The task is to find, among 11 crystals of space group I-42m, a crystal whose mean nearest-neighbour distance is 2.43 Å within 0.02 Å. Calculations with r2SCAN in VASP 6.6.1 treat one candidate after another.

Each candidate's mean atomic mass is already available, as listed here.

| candidate | mean atomic mass (u) |
|---|---|
| GaCd2AuS4 | 77.5 |
| LaLuSc2O6 | 50.0 |
| In4GeSb2Te | 112.9 |
| CoCu2PbSe4 | 88.6 |
| K3TaO8 | 35.5 |
| Na3AsS4 | 34.0 |
| Hf2InAgO6 | 67.6 |
| ZnAg2PbS4 | 77.1 |
| GaIn3S4 | 67.8 |
| Ag3AsS4 | 65.8 |
| In2CdSnP4 | 73.1 |

Previous work on crystals of space group I-42m shows that their mean atomic masses and mean nearest-neighbour distances mostly increase together, which guides the selection.

For Na3AsS4, calculated first, the result is 2.40 Å. The last value is too low. A higher mean atomic mass points to K3TaO8, at 35.5 u, which gives 1.85 Å. The result for K3TaO8 moved away from the target, against the rule of thumb. So the mean atomic mass is not all that counts, and the search continues. To raise the result, we choose GaCd2AuS4, whose mean atomic mass of 77.5 u is higher. The calculation gives 2.38 Å. This is too low, so a crystal with a higher mean atomic mass is next: CoCu2PbSe4, with 88.6 u. It gives 2.43 Å. With a value this close to the target of 2.43 Å, this crystal is the answer, found after four runs.